At which thickness of a film with (111) faces does the ionisation energy of Mg2Ge (antifluorite) reach 3.42 eV, within 0.01 eV? To answer this, we ran r2SCAN calculations in VASP. We only have calculations at 3.7, 7.3, 11 and 14.7 Å, so those are the settings to choose from.

We start at 14.7 Å, which gives 3.32 eV.

At the end of the range, the first run gave a value that is too low. That leaves settings on one side only. Next is 7.3 Å, which gives 3.42 eV.

That result is within the tolerance, which ends the search.